Take 10 crystals of two elements. We're looking for a maximum zone-centre phonon frequency without LO shift of 524.45 cm⁻¹, to within 20.00 cm⁻¹. We compute one candidate at a time, with RPBE in GPAW. We already know the volume per atom of each candidate from earlier calculations. Here they are.

| candidate | structure | volume per atom (Å³) |
|---|---|---|
| BeS | zinc blende | 14.957 |
| NbC | rock salt | 11.371 |
| SiC | P6_3mc | 10.706 |
| PbF2 | fluorite | 18.661 |
| GaSb | zinc blende | 30.920 |
| WC | zinc blende | 13.136 |
| GaNi | CsCl type | 12.771 |
| InN | rock salt | 13.253 |
| YBi | rock salt | 32.592 |
| Al3Co | P4/mmm | 14.537 |

We look at earlier results for crystals of two elements. Those with a larger volume per atom mostly show a lower maximum zone-centre phonon frequency without LO shift. So we choose with that in mind.

The first run is GaSb, and it gives 205.78 cm⁻¹. Below target. Next is PbF2, whose volume per atom is smaller, at 18.661 Å³. We get 227.58 cm⁻¹. That's below the target. We go for a smaller volume per atom: SiC, with 10.706 Å³. Result: 885.18 cm⁻¹. Draw a straight line through the last two results. Target at a volume per atom of about 15.070 Å³. So we take BeS, whose volume per atom is 14.957 Å³. That gives 543.14 cm⁻¹. That is within the tolerance of the target. So we have found it, after four runs.